## Searching crystals that contain cobalt for one with a wanted formation energy

I looked for a crystal with a formation energy of -0.1827 eV/atom, within 0.0300 eV/atom, among 11 crystals that contain cobalt, working through them one at a time with rev-vdW-DF2 in VASP 6.6.1. For every candidate the mean atomic mass was already available, as the table below shows.

| candidate | mean atomic mass (u) |
|---|---|
| Co3Ni2Ag (P-3m1) | 67.01 |
| CoAgTe4 (P2/m) | 112.87 |
| CrCoS2Br2 (P2_1/m) | 55.81 |
| CoPS3 (P4mm) | 37.22 |
| CoH2O2 (P-3m1) | 18.59 |
| AlCo (R-3m) | 42.96 |
| Co2P2Se3S3 (R3) | 51.29 |
| FeCoTe2 (P-4m2) | 92.49 |
| CoSb2Te4 (R-3m) | 116.12 |
| Cr3CoS4Br4 (Amm2) | 55.23 |
| CoNiO4 (Amm2) | 30.27 |

In earlier results for crystals that contain cobalt, the ones with a higher mean atomic mass mostly have a higher formation energy too, so I picked candidates with that in mind.

My first choice was CoPS3, and its formation energy turned out to be -0.0255 eV/atom.

Being too high, the result pointed to a crystal with a lower mean atomic mass. That was CoH2O2, at 18.59 u, with a result of -0.8597 eV/atom.

From a straight line through the last two results I estimated a mean atomic mass of about 33.71 u, and CoNiO4, at 30.27 u, was the closest one still untried. Its result was -0.8183 eV/atom.

No match turned up. Based on the rule behind the search and on what we have so far, the mean atomic mass of the crystal we are after ought to lie between 30.27 u and 37.22 u. The untried candidates all fall outside that range, so the search stops here, with CoPS3 at -0.0255 eV/atom as the closest result.